The shear modulus of LiH (rock salt) should reach 20 GPa, within 1 GPa. The share of Li replaced by Na needed for this is found by PBEsol calculations in Quantum ESPRESSO 7.5. Results can be obtained for 0, 25, 50, 75 and 100 %, but not for intermediate or other settings.

The run at 75 % comes first and gives 23 GPa. This is too high, and one run does not show which way to go. A second run at 50 % gives 27 GPa.

A straight line through the last two runs reaches the target at about 94 %. The nearest available setting, 100 %, gives 20 GPa. With the target of 20 GPa met within tolerance, no further run is needed. The search took three runs.